The task is to find the strain along [010] under uniaxial stress at which AlWO4 (Cmmm) has a uniaxial stress of 5.042 GPa, to within 0.600 GPa, using calculations with PET-OMAD-S in UPET. The set of possible settings is fixed: runs can be made at -1.5, -0.75, +0.75 and +1.5 %, but not at any other value.

The first calculation, at −1.5 %, yields −5.949 GPa. Since the value is too low and more stretching needs more tensile stress, there is no need to test settings on the other side. The next run, at +0.75 %, produces 2.959 GPa. A straight line through the last two runs reaches the target at about +1.28 %. The nearest available setting is +1.5 %, and it gives 5.330 GPa. Since the value now falls within the tolerance, no further runs are needed, and the search finishes after three runs.